## Search for a target degree of spin polarisation near the Fermi level in a set of crystals that contain copper

This brief records a search among 9 crystals that contain copper for a degree of spin polarisation near the Fermi level of 43 % (tolerance 2 %). Each candidate is calculated in turn with the unnamed plane-wave code at the r2SCAN level. The structures used here are those obtained from an earlier relaxation with PBE.

Known values of mean atomic mass for the candidates are listed in the following table.

```
candidate,mean atomic mass (u)
Co2CuPd (P4mm),72
CoNiCu (Fmm2),60
FeCuTeO (P3m1),66
Ni2Cu5 (R-3m),62
CrCuAs (P-62m),63
NiCuF4 (Cmmm),33
BaCu2GeO4 (P-3m1),50
Co3Cu3Sn2 (R-3m),76
CdCu2SnO4 (P-3m1),53
```

Among crystals that contain copper, a higher mean atomic mass has in earlier results mostly gone together with a lower degree of spin polarisation near the Fermi level. The search makes use of this tendency.

The first result, for CdCu2SnO4, is 70 %. The result is too high, so a crystal with a higher mean atomic mass is taken next: Co2CuPd, with a mean atomic mass of 72 u. It gives 53 %. The last value being too high, Co3Cu3Sn2 follows, with a higher mean atomic mass of 76 u. It returns 42 %. After three runs, Co3Cu3Sn2 is found to meet the target of 43 %, with 42 %.